The search covers 11 crystals of space group Cmcm, looking for an effective hole mass of 0.323 mₑ with a tolerance of 0.050 mₑ. Each candidate is calculated separately with PBEsol in VASP 6.6.1.

The following table collects the band gap of each candidate from earlier calculations.

```
candidate	band gap (eV)
CsAuSe	1.61
RbAuSe	1.67
Sc2SnO5	3.50
Ag2SiO3	0.98
KAuSe	1.74
Ca4SbPO	0.96
BaCdSO	1.61
Ca3Sn2O7	2.53
TlCl	2.14
Na2CrO4	2.75
MgMoO4	3.93
```

Earlier results show a trend among crystals of space group Cmcm: the band gap and the effective hole mass mostly rise together, so a larger band gap points to a larger effective hole mass. The candidates are chosen accordingly.

Calculation starts with BaCdSO, whose effective hole mass comes out at 0.613 mₑ. With the result above the target, the search moves to a smaller band gap and takes Ag2SiO3 (0.98 eV), which gives 1.117 mₑ. With Ag2SiO3, the result moved the wrong way, a sign that the band gap does not determine everything. The search proceeds nonetheless. A value that is too high calls for a smaller band gap, so Ca4SbPO, whose band gap is 0.96 eV, is calculated next, giving 0.289 mₑ. With this result the crystal sought is found, and no further candidates are examined.